The formation energy of crystals that contain niobium and the search for a target value

We search 13 crystals that contain niobium for a formation energy of -1.3185 eV/atom, within 0.0600 eV/atom, and calculate the formation energy for one candidate at a time with r2SCAN in the unnamed code. Earlier calculations give the mean nearest-neighbour distance of each candidate, as listed below.

| candidate | structure | mean nearest-neighbour distance (Å) |
|---|---|---|
| NbAlW | P-6m2 | 2.68 |
| Nb5Co4W | P4/mmm | 2.66 |
| TiNb | CsCl type | 2.82 |
| NbRuSi | half-Heusler | 2.55 |
| NbIr3 | Cu3Au type | 2.76 |
| LuNbGe2O8 | I-4m2 | 1.81 |
| Nb3CN2 | Amm2 | 2.09 |
| Nb4MoC2N3 | P-6m2 | 2.22 |
| TaNbAl6 | P4/mmm | 2.71 |
| NbVSi2 | Pmmm | 2.55 |
| Nb4As3P | P1 | 2.58 |
| Ti3NbGe2 | I4mm | 2.64 |
| TaNbVN3 | Amm2 | 2.16 |

To choose the next candidate, I rely on earlier results for crystals that contain niobium: those with a larger mean nearest-neighbour distance mostly have a higher formation energy.

Our first calculation treats NbRuSi and gives a formation energy of -0.3831 eV/atom. Since the last value is too high, the next candidate is TaNbVN3, with a smaller mean nearest-neighbour distance of 2.16 Å. We obtain -1.2869 eV/atom. This matches -1.3185 eV/atom within the tolerance, so the search ends here after two runs.